Screening films that contain tin by electron affinity

The aim is to find, among 12 films that contain tin, one with an electron affinity of 4.0 eV to within 0.1 eV. Each candidate was calculated in turn with r2SCAN in VASP.

From earlier calculations, the candidates have the following mean nearest-neighbour distances:

```
candidate         crystal structure    film  mean nearest-neighbour distance (Å)
SnS2(001)                     Fd-3m   5.2 Å                                 2.47
PtSnSe(001)                   P2_13   6.4 Å                                 2.53
GeSn2N4(010)                 P2_1/m   5.0 Å                                 1.89
TiSnS4(110)                    Imma  10.0 Å                                 2.38
SnSiO4(100)                 P-42_1m   6.8 Å                                 1.74
Mg3SnPb2Se6(010)               C2/m  12.4 Å                                 2.68
GeSnSb2Te5(010)                  Cm  12.4 Å                                 2.81
Cs2SnCl6(110)                 Fm-3m  14.6 Å                                 2.71
Ge2SnN4(010)                 P2_1/m   4.8 Å                                 1.83
Zn2SnO4(010)                   Pbam   9.7 Å                                 1.94
PbSnS2(010)                    Amm2   6.2 Å                                 2.54
Mg2Sn(110)             antifluorite  11.9 Å                                 2.89
```

Going by earlier results for films that contain tin, candidates with a larger mean nearest-neighbour distance should mostly have a smaller electron affinity, so the choice is made on that basis.

1. Starting with Mg3SnPb2Se6(010), we obtain 3.3 eV.
2. That is too low, so next is a crystal with a smaller mean nearest-neighbour distance: TiSnS4(110), at 2.38 Å. It gives 5.3 eV.
3. A straight line through the last two results puts the target at a mean nearest-neighbour distance of about 2.58 Å. Of those left, PbSnS2(010) comes nearest (2.54 Å), and it gives 3.9 eV.

This is the crystal sought, so the search ends here.